Which of these 9 crystals that contain oxygen has a band gap of 3.37 eV, within 0.10 eV? The band gap is calculated for one candidate at a time with HSE06@PBE in GPAW. Relaxation of the structures was done separately, with PBE. The mean atomic mass of every candidate is already known and listed below.

```
candidate	mean atomic mass (u)
AlGa3O6 (Cm)	33
Li2NbAsO6 (R-3)	28
MgWO4 (P2/c)	45
Ba3Zr2HfO9 (P4/mmm)	61
SiPb2O4 (I4/mmm)	72
SnPbO2 (R3m)	89
HfSn3O8 (Pmmm)	55
Y3Al2GaO9 (P-3m1)	36
BaCaZr2O6 (Amm2)	46
```

Among crystals that contain oxygen, a higher mean atomic mass has mostly gone with a smaller band gap in earlier results. That guides the choice here.

We start with Ba3Zr2HfO9 and get 5.04 eV. Since the result is too high, we turn to SnPbO2, which has a higher mean atomic mass (89 u). It gives 1.73 eV. The linear estimate is a mean atomic mass of about 75 u. SiPb2O4, whose mean atomic mass is 72 u, comes nearest and gives 2.47 eV. After three runs, nothing fits. Judging from the results and the search rule, the mean atomic mass we need should lie between 61 u and 72 u, and no candidate left to try has a value there. Nearest was SiPb2O4, with 2.47 eV.